Finding the share of In replaced by Sb that gives AlGa2InP4 (Amm2) a target density

We ask at which share of In replaced by Sb the density of AlGa2InP4 (Amm2) reaches 3.702 g/cm³, within 0.010 g/cm³. We answer this with GFN1-xTB calculations in tblite 0.8.0. Calculations are available only at 0, 33.3, 66.7 and 100 %.

The initial setting is 0 %. It yields 3.671 g/cm³.

A value that is too low results from the first, extreme setting. Only the settings on one side stay in play. 66.7 % follows and gives 3.747 g/cm³.

A linear estimate places the target near 27 %. The closest available setting is 33.3 %. The run gives 3.704 g/cm³.

This is within the tolerance, so no further run is needed.